The mean nearest-neighbour distance of La2MgNi2 (P4/mbm) as a function of biaxial strain in the (001) plane

For La2MgNi2 (P4/mbm), the task is to locate the biaxial strain in the (001) plane that gives a mean nearest-neighbour distance of 2.8958 Å, with a tolerance of 0.0050 Å. The runs are done with PET-OMAD-S in UPET. We cannot choose the setting freely, because runs are possible only at -1, 0, +1 and +2 %.

The search begins at +1 %, where the value is 2.8621 Å.

Our current result is too low. We know from physics that stretching a crystal usually moves its atoms apart. This points to +2 % as the next setting, and the calculation gives 2.8960 Å.

With this value inside the tolerance, the search is complete after two runs.

By interpolation between the runs, exactly 2.8958 Å corresponds to about +1.99 %.